I looked for a crystal among 12 crystals that contain rubidium whose minimum direct gap is 2.4 eV to within 0.2 eV, computing one at a time with PBE in the unnamed code.

Earlier calculations give the volume per atom of each candidate:

```
candidate	volume per atom (Å³)
Rb5LiS6 (Amm2)	34.909
RbTlSnF6 (P3m1)	18.402
Rb2Se (antifluorite)	44.568
RbPH2O4 (P2_1/m)	14.134
Cs2RbSn3I9 (P-3m1)	49.441
Cs2RbGe3I9 (P-3m1)	42.893
Rb2As3 (Fmmm)	37.225
RbKSn2O3 (R-3m)	23.707
Rb2SnPbI6 (P4/mmm)	50.889
RbAu (CsCl type)	36.886
Rb2SnCl6 (Fm-3m)	31.659
RbKLu2S4 (C2/m)	25.887
```

For crystals that contain rubidium, previous calculations show volume per atom and minimum direct gap mostly moving in opposite directions: a larger volume per atom, a smaller minimum direct gap. The choice follows from that.

First candidate Rb2As3, result 0.4 eV.

Too low. A smaller volume per atom should help, so the next candidate is RbKLu2S4, with a volume per atom of 25.887 Å³. It gives 2.4 eV.

It matches 2.4 eV, which ends the search after two runs.